Screening crystals of space group P2 for a target density

The question is which of 10 crystals of space group P2 reaches a density of 4.0 g/cm³, with a tolerance of 0.2 g/cm³. Candidates are calculated individually with PBEsol in VASP 6.6.1.

Known values of mean atomic mass for all candidates are listed here.

| candidate | mean atomic mass (u) |
|---|---|
| LuTa2AlO8 | 58 |
| MnCoAs2P2 | 54 |
| HfTiV2O8 | 38 |
| ZrTiVSi6 | 40 |
| Si2GeSnSe8 | 73 |
| HfTiTaNbN4 | 70 |
| Li6NbAsO8 | 21 |
| ZrHf2TiO8 | 52 |
| LuScNb2O8 | 44 |
| LaLuTa2O8 | 67 |

In earlier results for crystals of space group P2, the mean atomic mass and the density mostly rise together: a higher mean atomic mass comes with a higher density. This is used to select candidates.

The first calculation, for MnCoAs2P2, yields a density of 6.5 g/cm³.

The result is too high, so the next candidate has a lower mean atomic mass: HfTiV2O8, at 38 u. It gives 5.4 g/cm³.

To bring the value down, Li6NbAsO8 is calculated next, with a lower mean atomic mass of 21 u. It yields 3.9 g/cm³.

At 3.9 g/cm³, Li6NbAsO8 reaches the target. In total, three runs were needed.